## Screening crystals that contain aluminium by longitudinal speed of sound

We calculate the longitudinal speed of sound of 12 crystals that contain aluminium one by one with PET-OMat-S in UPET 0.3.1 until one reaches 4.92 km/s within 0.10 km/s.

The following table shows the mean nearest-neighbour distance of each candidate, taken from earlier calculations.

```
candidate        structure  mean nearest-neighbour distance (Å)
V3AlC2            P6_3/mmc                                 2.14
AlGaSbP               P3m1                                 2.49
AlGaBi2                R3m                                 2.80
MnAl2W              P4/mmm                                 2.74
TiAlNiRu              P4mm                                 2.59
Cr2AlN            P6_3/mmc                                 2.14
ScAlAsP                 Cc                                 2.46
ZrHfAlPt             F-43m                                 2.88
Al2GaIn2Sb5             Cm                                 2.73
YAl2InN4                Pm                                 1.97
ScAlIn2N4             Fmmm                                 2.19
Al2Ga6In4Sb9As3         Cm                                 2.64
```

Among crystals that contain aluminium, a larger mean nearest-neighbour distance mostly goes with a lower longitudinal speed of sound, according to earlier results. The search uses this to pick the next candidate.

We begin with Al2Ga6In4Sb9As3, which gives 3.91 km/s. The result is too low. A smaller mean nearest-neighbour distance points to AlGaSbP, with 2.49 Å, and the calculation gives 4.93 km/s. We reach the target with AlGaSbP, at 4.93 km/s, after two runs.